Strain along [11-20] under uniaxial stress needed for a chosen density in SbI3 (P6_3)

For SbI3 (P6_3), we look for the strain along [11-20] under uniaxial stress that brings the density to 4.827 g/cm³, to within 0.004 g/cm³, using r2SCAN+D3(BJ) calculations in VASP. For this, the options are -3.6, -2.4, -1.2 and 0 %, with nothing outside that list.

Run one is at −2.4 % and comes out at 4.849 g/cm³. So far the result is too high, and stretching a crystal usually lowers its density. That points to 0 %, and the run there gives 4.799 g/cm³.

Using a straight line through the two latest runs, the estimate is about −1.3 %. The nearest setting available is −1.2 %. Result: 4.828 g/cm³. That falls within tolerance, which finishes the search in three runs.